The question is at which biaxial strain in the (001) plane the strain normal to the plane of Mo2B (I4/mcm) reaches -1.4 %, within 0.2 %. This can be answered with calculations using PBEsol in GPAW. Of all the settings one might want, only -2, -1, +1 and +2 % can actually be computed.

The first calculation is at -1 % and yields 0.9 %. The value so far is too high. Since a crystal that is stretched in a plane usually gets thinner across it, the next setting to try is +1 %, which gives -0.9 %. A straight line through the last two runs reaches the target at about +1.6 %. The nearest available setting is +2 %, which gives -1.7 %. Between the neighbouring settings +1 % and +2 % the result passes through -1.4 %, but neither run lands within tolerance, so no setting qualifies. The nearest is +2 %, giving -1.7 %. A linear estimate between the two places the target near +1.6 %.

The full list of runs, in the order they were carried out, is below.

| strain (%) | normal strain (%) |
|---|---|
| -1 | 0.9 |
| 1 | -0.9 |
| 2 | -1.7 |